# Tuning the mean nearest-neighbour distance of B2PN (Cm) by strain along [010] under uniaxial stress

The question is which strain along [010] under uniaxial stress brings the mean nearest-neighbour distance of B2PN (Cm) to 1.6234 Å, with a tolerance of 0.0010 Å. It is answered with r2SCAN+D3(BJ) calculations in VASP. Only the following settings can be computed: -1.5, -0.75, 0, +0.75 and +1.5 %.

At 0 %, the first calculation gives 1.6125 Å. The value so far is too low. Since stretching a crystal usually moves its atoms apart, the next setting is +0.75 %, which gives 1.6176 Å. The last two runs define a straight line that meets the target at about +1.60 %. Running at the nearest available setting, +1.5 %, gives 1.6228 Å. This is within the tolerance, and the search ends here.

The table below lists all runs described above in the order they were performed.

| strain (%) | mean nearest-neighbour distance (Å) |
|---|---|
| 0 | 1.6125 |
| 0.75 | 1.6176 |
| 1.5 | 1.6228 |